The aim is a crystal with a band gap of 0.820 eV, within 0.060 eV, chosen from 11 crystals with the zinc-blende structure. Candidates are calculated one by one with AM05 in SIESTA 5.4.2. Each candidate comes with a known mean atomic mass, given in this table.

```json
[
  {"candidate": "TiGe", "mean atomic mass (u)": 60.2},
  {"candidate": "TaGe", "mean atomic mass (u)": 126.8},
  {"candidate": "HgSe", "mean atomic mass (u)": 139.8},
  {"candidate": "AlP", "mean atomic mass (u)": 29.0},
  {"candidate": "PbS", "mean atomic mass (u)": 119.6},
  {"candidate": "ZnO", "mean atomic mass (u)": 40.7},
  {"candidate": "BiSb", "mean atomic mass (u)": 165.4},
  {"candidate": "GePb", "mean atomic mass (u)": 139.9},
  {"candidate": "AlSb", "mean atomic mass (u)": 74.4},
  {"candidate": "AlN", "mean atomic mass (u)": 20.5},
  {"candidate": "AlAs", "mean atomic mass (u)": 51.0}
]
```

For crystals with the zinc-blende structure, I know from earlier results that the band gap mostly falls as the mean atomic mass rises. Where I need a smaller band gap, I pick a candidate whose mean atomic mass is higher.

To begin, I calculate AlSb and obtain a band gap of 1.290 eV.

That is too high, so I turn to a crystal with a higher mean atomic mass: TaGe, at 126.8 u. It gives 0.000 eV.

The result is too low. The next candidate should have a lower mean atomic mass, so I take PbS, with 119.6 u, and obtain 0.880 eV.

This is near enough to 0.820 eV, and I take this crystal as the one sought.